Let's find which of 10 crystals that contain cadmium reaches a volume per atom of 29.2 Å³, within 0.8 Å³. The volume per atom of each candidate comes from PBEsol in VASP 6.6.1, one at a time. What we already know for every candidate is the mean atomic mass, listed here.

\begin{tabular}{lrr}
\hline
candidate & structure & mean atomic mass (u) \\
\hline
CdS & zinc blende & 72.23 \\
MgCd3Te4 & Amm2 & 108.99 \\
ZnCdTe2 & R3m & 108.25 \\
CdSe & P4\_2/mmc & 95.69 \\
CdSiSb2 & P-4m2 & 96.00 \\
CdAg & CsCl type & 110.14 \\
CdO2 & Pnnm & 48.14 \\
GaCdH5 & P4/mmm & 26.74 \\
Cd3Ir & Cu3Au type & 132.36 \\
Zn2CdN2 & P-3m1 & 54.24 \\
\hline
\end{tabular}

For crystals that contain cadmium, the mean atomic mass and the volume per atom have mostly risen together in earlier results: a higher mean atomic mass, a larger volume per atom. That tells us where to look next.

Let's begin with CdS. Its volume per atom is 24.9 Å³.

Since that's too low, we look for a higher mean atomic mass. For CdSe the mean atomic mass is 95.69 u, and the result is 29.1 Å³.

This result falls within the tolerance, which makes this crystal the one being looked for.